The task is to pick from 14 sheets that contain tin the one whose electron affinity is 5.305 eV, to within 0.100 eV. Each candidate in turn is calculated with r2SCAN+D3(BJ), using VASP. Each candidate's band gap, taken from earlier calculations:

| candidate | form | band gap (eV) |
|---|---|---|
| ZrHfSn2S8 | single layer | 1.67 |
| ZrSn3S8 | 2 layers | 1.10 |
| PtSnS4 | 2 layers | 1.26 |
| HfSn3S8 | single layer | 1.19 |
| Pt2Sn3S10 | 2 layers | 1.73 |
| ZrTi2Sn2Se10 | 2 layers | 0.41 |
| Hf2SnS6 | single layer | 1.46 |
| Hf2Sn2Se5S3 | single layer | 1.22 |
| Sn2O3 | 2 layers | 1.99 |
| TiSn3SeS7 | single layer | 0.83 |
| SnH4N2F2 | single layer | 4.33 |
| GeSn2S6 | single layer | 1.65 |
| ZrSn3Se8 | single layer | 0.55 |
| TiSn2S6 | 2 layers | 0.85 |

A guide for sheets that contain tin: when the band gap is larger, the electron affinity is mostly smaller. Earlier results show this.

The first calculation, for TiSn3SeS7, gives an electron affinity of 5.942 eV. We need to come down, so we choose Hf2SnS6, whose band gap is larger, at 1.46 eV. This gives 5.440 eV. A straight line through the last two results puts the target at a band gap of about 1.63 eV. The closest remaining candidate is GeSn2S6, at 1.65 eV. It gives 5.299 eV. That matches the target of 5.305 eV. The search ends here.